For Rb2CdCl4 (I4/mmm), we look for the thickness of a film with (100) faces at which the electron affinity comes to 3.004 eV, within 0.010 eV. Each run is a calculation with PBEsol in Quantum ESPRESSO. Calculations are available only at the following settings: 5.2, 7.8, 10.4 and 13 Å.

The search begins at 5.2 Å, where the result is 2.833 eV.

Since the first run already sat at one end of the range of settings and its value was too low, the remaining candidates all lie on one side of it. Of these, 7.8 Å comes next, and it gives 2.901 eV.

The last step went the right way but not far enough, so the next run is at 10.4 Å, further on. It gives 3.007 eV.

With 3.007 eV at 10.4 Å, the target of 3.004 eV is reached, after three runs in all.